Which of 11 films with (100) faces has a net spin moment per atom of 1.109 μB, within 0.080 μB? We calculate the net spin moment per atom for one candidate at a time, with PBE in VASP 6.6.1. Before these calculations we relax all structures with PBEsol. The table below shows the density of states near the Fermi level for each candidate, taken from earlier calculations.

```
candidate            crystal structure                     film  DOS within 0.2 eV of the Fermi level (states/eV per atom)
InFe2Sb(100)                      P2_1                    5.0 Å                                                        0.9
CoRh(100)                            –   8 Å, Co at the surface                                                        1.4
Fe4Ni(100)                        C2/m                    5.7 Å                                                        1.1
Fe2Co3NiPt(100)                      –  10 Å, Pt at the surface                                                        1.0
Fe2Co5(100)                       C2/m                    8.1 Å                                                        0.9
MnAs(100)                         Pnma                    5.4 Å                                                        0.7
CoNiAg4Sn2(100)                      –   9 Å, Co at the surface                                                        0.7
FeCoB2(100)                     Pmn2_1                    9.0 Å                                                        0.6
Co3Ru3Si3Ge2Sn(100)                  –  14 Å, Sn at the surface                                                        0.5
Mn3BP2(100)                          –    8 Å, B at the surface                                                        0.7
Co3Ru3Si3Ge2Pb(100)                  –  14 Å, Pb at the surface                                                        0.6
```

For films with (100) faces, earlier results link the two properties: when the density of states near the Fermi level is higher, the net spin moment per atom is mostly larger. We choose candidates with this in mind. First we calculate CoNiAg4Sn2(100). We get 0.156 μB. Too low. Fe2Co3NiPt(100) has a higher density of states near the Fermi level, 1.0 states/eV per atom. Its result is 1.625 μB. This is too high. So we pick a crystal with a lower density of states near the Fermi level: InFe2Sb(100), with 0.9 states/eV per atom. It gives 1.133 μB. This crystal meets the target. No further calculation is needed.